## Worked exercise: searching crystals that contain strontium for a given shear modulus

We are given 10 crystals that contain strontium. We look for one whose shear modulus equals 18 GPa to within 3 GPa. Each candidate is calculated separately with LDA in VASP 6.6.1.

We already know the volume per atom for every candidate from earlier calculations. They are collected in the following table.

| candidate | volume per atom (Å³) |
|---|---|
| Sr2ZrSnO6 (Fm-3m) | 13.42 |
| BaSrHfTiO6 (Pmm2) | 12.90 |
| SrHg (CsCl type) | 28.77 |
| BaSrTiSnO6 (Pmmm) | 12.67 |
| SrTi2PbO6 (Fm-3m) | 11.65 |
| SrSnO3 (cubic perovskite) | 13.15 |
| SrZrO3 (cubic perovskite) | 13.81 |
| SrCaS2 (R-3m) | 23.71 |
| SrNbTeO2 (P4/mmm) | 18.78 |
| BaSrZr2O6 (Fm-3m) | 14.12 |

We can use a trend found in earlier results for crystals that contain strontium. In these crystals, the shear modulus is mostly lower where the volume per atom is larger. That guides our choice.

The first candidate is SrTi2PbO6. Its shear modulus comes out as 114 GPa.

Too high. Next comes SrHg, with a larger volume per atom of 28.77 Å³. It yields 19 GPa.

This is within the tolerance. So this crystal is the one we were looking for.